A density of 5.9 g/cm³, within 0.1 g/cm³, is sought among 11 crystals that contain cadmium. For this purpose, the candidates are calculated individually with UPET at the PET-MAD-S 1.6 level. For all candidates, the mean atomic mass is available beforehand. The values are listed below.

| candidate | mean atomic mass (u) |
|---|---|
| Cd3Te2S (I4/mmm) | 104.1 |
| Li3Cd (Fm-3m) | 33.3 |
| Mg3Zn4CdSe8 (P3m1) | 67.4 |
| CdPb3Te3S (Pmm2) | 143.6 |
| CdS2 (Pa-3) | 58.8 |
| CdSnSe2 (P-4m2) | 97.3 |
| Ti2ZnCdSe2C2 (Pmm2) | 56.9 |
| SrCdSbF (P4/nmm) | 85.2 |
| CdSn2As2 (R-3m) | 99.9 |
| CdHgAsBr (R3m) | 117.0 |
| Cd3Pd (Cu3Au type) | 110.9 |

In earlier results for crystals that contain cadmium, the mean atomic mass and the density mostly increase together. This relation, limited to crystals that contain cadmium, served as a guide in the search. The first candidate is Cd3Te2S, for which a density of 6.7 g/cm³ is obtained. Since the value is too high, the search moves to a lower mean atomic mass. For SrCdSbF, with 85.2 u, 6.0 g/cm³ is obtained. As this value lies within the tolerance of the target, the search among the crystals was concluded with this candidate.